I looked for a crystal among 11 crystals of space group P-6m2 that contain phosphorus with a mean nearest-neighbour distance of 2.30 Å, within 0.03 Å, calculating the mean nearest-neighbour distance for one candidate at a time with PBE in GPAW 26.7.0. The mean atomic mass of each candidate is already known and is listed in the following table.

```
candidate  mean atomic mass (u)
ScAl2P3                      32
Be3AlBi2P                    72
Sr2AgAuP2                    90
SrPbP                       109
Be3InBi2P                    84
SrSnP                        79
KBa2PCl2                     69
KHfPBr2                      82
LiNi6P4                      44
La2Be3P4                     48
LiCo6P4                      44
```

Among crystals of space group P-6m2 that contain phosphorus, a higher mean atomic mass has mostly gone with a larger mean nearest-neighbour distance in earlier results, and I chose candidates accordingly.

The first candidate is Be3AlBi2P, whose mean nearest-neighbour distance comes out as 2.39 Å. The value is above the target. Moving to a lower mean atomic mass, I calculated KBa2PCl2, whose mean atomic mass is 69 u, and found 3.21 Å. This does not follow the rule of thumb: KBa2PCl2 lies further from the target. The mean atomic mass alone therefore does not decide the result, and I continued. Since the result exceeds the target, the next candidate has a lower mean atomic mass. I took LiNi6P4 (44 u) and obtained 2.29 Å. That is within the tolerance of the target, and I stopped the search at this crystal.